# Search for the strain along [110] under uniaxial stress that gives AlInCu2Te4 (I-4) a target mean nearest-neighbour distance

The question is at which strain along [110] under uniaxial stress the mean nearest-neighbour distance of AlInCu2Te4 (I-4) reaches 2.6028 Å, within 0.0005 Å. Calculations with PET-OMAD-S in UPET 0.3.1 answer it. Runs are possible only at the following settings: -2.4, -1.2, 0, +1.2 and +2.4 %.

A first run at 0 % gives 2.5995 Å. The current value is too low. It is known that stretching a crystal usually moves its atoms apart. The next setting is chosen on that basis. The run uses +1.2 %. It gives 2.6020 Å. The last change helped but fell short. The next setting, +2.4 %, lies further in the same direction. It gives 2.6043 Å. The settings +1.2 % and +2.4 % are neighbours in the range. The target of 2.6028 Å lies between their results. Neither result is within the tolerance. The closer one is +1.2 %, with 2.6020 Å. A straight line between the two results reaches the target at about +1.6 %.

Every run described above appears in the next table. The order matches the order of the calculations.

```
strain (%)  mean nearest-neighbour distance (Å)
0                                        2.5995
1.2                                      2.6020
2.4                                      2.6043
```